Finding the pressure that brings SrCaHf2O6 (P4/mmm) to a chosen lattice parameter c

This search asks which pressure gives SrCaHf2O6 (P4/mmm) a lattice parameter c of 8.02 Å, to within 0.01 Å. Each step is a PBEsol calculation in VASP. Only the settings 0, 2.5, 5 and 10 GPa are available for calculation.

We start at 0 GPa and obtain 8.16 Å. The value so far is too high. Since pressure usually shortens the lattice parameters, the next run moves to 5 GPa, which gives 8.08 Å. Drawing a straight line through the two latest points puts the target near 8.8 GPa. At 10 GPa, the nearest setting we can use, the value is 8.02 Å. That is within the tolerance, so the search stops here.